**Density among crystals of space group R-3m**

The aim is to identify, among 12 crystals of space group R-3m, a crystal whose density is 12.53 g/cm³ within 0.40 g/cm³. Calculations with PET-MAD-S 1.6 in UPET 0.3.1 are performed on one candidate at a time.

Each candidate's mean atomic mass has been determined previously and is shown below.

| candidate | mean atomic mass (u) |
|---|---|
| Al4CuPt | 61.1 |
| Ca4Li2ZnCd | 44.0 |
| Zr2Mo2C3N | 53.0 |
| PtRh | 149.0 |
| GaAlN2 | 31.2 |
| GePb | 139.9 |
| Hg2TeSe | 151.9 |
| Ta3WC4 | 96.8 |
| GaBi | 139.4 |
| Sr2SeO | 67.6 |
| Hf8C5 | 114.5 |
| Ta2VB6 | 53.1 |

For crystals of space group R-3m, the mean atomic mass and the density have been found to rise together in most cases, which informs the selection of the next candidate. The first candidate is Ca4Li2ZnCd, and its density comes out at 2.65 g/cm³. Because this value is below the target, the next calculation concerns PtRh, whose mean atomic mass is higher, at 149.0 u. It returns 17.00 g/cm³. Joining the last two results by a straight line indicates a mean atomic mass of roughly 116.3 u for the target. The nearest remaining candidate is Hf8C5 (114.5 u), which gives 12.54 g/cm³. The value lies within the tolerance of the target, and the crystal sought has been identified after three runs.